Using PET-MAD-S 1.6 in UPET, the biaxial strain in its plane was adjusted from run to run to bring the film height of ZrTi2SnS8 (single layer) to 2.923 Å, within 0.020 Å. The available settings are limited to 0, +1, +2 and +4 %.

At 0 %, the starting point, the result is 3.054 Å. The first run used a setting at one end of the available range, and its value was too high. Only settings on one side therefore remain, and the next is +2 %, which gives 2.956 Å. The last step went in the right direction but not far enough, so the next run is at +4 %, further on. It gives 2.863 Å. The settings +2 % and +4 % are adjacent, and their results bracket 2.923 Å. Neither is close enough, so no setting is accepted. The nearest result is 2.956 Å, from +2 %, and a straight line between the two points crosses the target at about +2.7 %.